Using PBEsol in VASP, I searched for the biaxial strain in the (001) plane at which NaLiCu2Se2 (Immm) has a band gap of 0.753 eV, with a tolerance of 0.006 eV. It should be said that runs could only be carried out at -2, -1, 0, +1 and +2 %, and no intermediate settings were considered.

At 0 %, the first calculation gives 0.806 eV. As the value is too high and the right direction is not yet known, the next run was at +2 %. It gives 0.873 eV. A linear estimate based on the last two runs gives about −1.6 %. The nearest available setting is −2 %, and there the result is 0.754 eV. This lies close enough to the target of 0.753 eV, and the search was therefore stopped after three runs.